Among 10 crystals that contain scandium, which one comes to a band gap of 4.133 eV, within 0.200 eV? To find out, PBE calculations are run in GPAW, one crystal at a time. From previous calculations, the formation energies of the candidates are:

```
candidate            formation energy (eV/atom)
ScAlO3 (R3m)                            -2.9298
ScCr5Sn2C2 (I4/mmm)                     -0.0257
LuScTa2Se8 (Cm)                         -0.9238
ScInGeTe4 (Cmme)                        -0.4564
Sc3InO6 (R3)                            -3.0110
Y4MgScRu2 (R-3m)                        -0.0902
ScAgF4 (R-3m)                           -2.8718
Cs2ScInBrCl5 (I4mm)                     -1.8767
Sc2TiSiO7 (Cm)                          -3.1910
Sc3PbC (Pm-3m)                          -0.7277
```

Among crystals that contain scandium, a higher formation energy has mostly gone with a smaller band gap in earlier results. The search uses this to pick candidates.

Candidate 1 is Sc3PbC. The calculation gives 0.000 eV.

Since the value lies below the target, we take Sc2TiSiO7, whose formation energy is lower at -3.1910 eV/atom. Its result is 4.005 eV.

That matches the target 4.133 eV within the tolerance, and the search ends after two runs.